At which thickness of a film with (100) faces does the density of states near the Fermi level of VReSi4 (C2/m) reach 0.286 states/eV per atom, within 0.010 states/eV per atom? Calculations with r2SCAN in the unnamed code answer this. Before these calculations, the structures had been relaxed with another method, PBEsol. Calculations are available only at the following settings: 7.7, 11.5, 15.3 and 19.1 Å.

We start at 7.7 Å and obtain 0.558 states/eV per atom. Since the first run already sat at one end of the range of settings and its value was too high, the remaining candidates all lie on one side of it. Of these, 11.5 Å comes next, and it gives 0.435 states/eV per atom.

The change was in the right direction but not large enough. So we move further, to 15.3 Å, which gives 0.342 states/eV per atom. Since the last step helped but did not go far enough, the next run is at 19.1 Å. It gives 0.293 states/eV per atom. That is close enough to 0.286 states/eV per atom, and the search stops after four runs.